**Controlling the band gap of YGaN2 (P3m1) by biaxial strain in the (11-20) plane**

The question is at which biaxial strain in the (11-20) plane the band gap of YGaN2 (P3m1) reaches 0.85 eV, within 0.01 eV. Calculations with PBEsol in VASP answer it. Calculations are available only at -2.25, -1.5, -0.75 and 0 %, so the answer must be chosen from these settings.

The search begins at 0 % with a value of 0.92 eV. The opening run, at the outermost setting, returned a value that is too high. The remaining candidates all lie on one side of it, so -0.75 % follows, with a result of 0.89 eV.

From a linear estimate based on the last two runs, the target should lie near -1.75 %. The run at -1.5 %, the nearest available setting, gives 0.85 eV. The result is within the tolerance, which ends the search after three runs.